### Dependence of the volume per atom of Ca2Ni6P5 (I4/mmm) on pressure

This section determines the pressure for which the volume per atom of Ca2Ni6P5 (I4/mmm) is 13.063 Å³ within 0.030 Å³. All runs use PET-OMAD-S in UPET. Runs are available at 0, 2, 4 and 6 GPa and at no intermediate or further settings.

The run at 0 GPa is the first and gives 13.268 Å³.
The result so far is too high. Since pressure lowers the volume per atom, the next run used 2 GPa, which gave 13.079 Å³.
Since this is close enough to 13.063 Å³, the search is complete.